## Finding a target change in volume per atom among zinc-doped crystals

Which of 10 zinc-doped crystals has a change in volume per atom of 1.1 %, within 0.1 %? We calculate the change in volume per atom for one candidate at a time with MACE-MPA-0 in MACE 0.3.16.

For each candidate, earlier calculations supply the distance to the site's neighbours, shown in the table that follows.

```
candidate  crystal structure                                                             defect  mean distance to neighbours (Å)
ScGaO3                   R-3                                         Zn-doped, cell of 40 atoms                             2.22
AlAg6Bi                 Pmm2                                         Zn-doped, cell of 32 atoms                             2.96
LiCl                    R-3m  Zn-doped, +1% biaxial strain in the (111) plane, cell of 32 atoms                             2.52
Mg5Hg3              P6_3/mcm                                         Zn-doped, cell of 32 atoms                             3.02
Al3Ru2                I4/mmm                                         Zn-doped, cell of 25 atoms                             2.81
LiSiBO4                  I-4                                         Zn-doped, cell of 35 atoms                             1.91
LaCu2Si2              I4/mmm                                         Zn-doped, cell of 25 atoms                             2.50
GaInO3                  C2/m                                         Zn-doped, cell of 30 atoms                             1.98
AlInP2                 I-4m2                                         Zn-doped, cell of 32 atoms                             2.45
LaCu7O12                Im-3                                         Zn-doped, cell of 40 atoms                             2.07
```

Among zinc-doped crystals, a larger distance to the site's neighbours mostly goes with a smaller change in volume per atom, according to earlier results. The search uses this to choose among the candidates. For the first candidate, Zn-doped LaCu7O12, the calculation yields a change in volume per atom of 0.7 %. Too low, so we turn to Zn-doped GaInO3, whose distance to the site's neighbours of 1.98 Å is smaller. It gives 1.1 %. The search therefore ends with this crystal as the one sought.